To find the biaxial strain in its plane that brings the minimum direct gap of PbSeO3 (single layer) to 3.849 eV (tolerance 0.010 eV), we ran a series of PBE calculations in GPAW. For the geometries, we relied on an earlier relaxation with PBEsol. Only the settings -1.5, 0, +1.5 and +3 % are accessible in the present set of runs.

Starting from +1.5 %, we obtain 3.749 eV. Being too low, the result alone does not indicate the way to go, so we tried +3 % next and obtained 3.646 eV. The linear estimate from the last two runs is about 0.0 %. Choosing the nearest setting, 0 %, gives 3.845 eV. This lies within the tolerance, and the search for 3.849 eV ended after three runs.